### Finding the biaxial strain in the (001) plane that gives Hf6C5 (C2/m) a specified mean nearest-neighbour distance

For Hf6C5 (C2/m), the biaxial strain in the (001) plane is sought at which the mean nearest-neighbour distance equals 2.237 Å within a tolerance of 0.001 Å. The calculations are done with PET-MAD-S 1.6 in UPET 0.3.1. Runs are possible at 0, +0.8, +1.6 and +2.4 %, and at no intermediate or other setting.

At +2.4 %, the first calculation yields 2.246 Å. It is known that stretching a crystal usually moves its atoms apart. As the value so far is too high, the next setting lies on the side this indicates, and the run at +1.6 % gives 2.242 Å. A straight line through the last two runs reaches the target at about +0.60 %. The nearest available setting is +0.8 %, which gives 2.238 Å. The target is reached at +0.8 %, where the result is 2.238 Å. This required three runs.

The following table records each of the runs described above, in the order in which they were made.

| strain (%) | mean nearest-neighbour distance (Å) |
|---|---|
| 2.4 | 2.246 |
| 1.6 | 2.242 |
| 0.8 | 2.238 |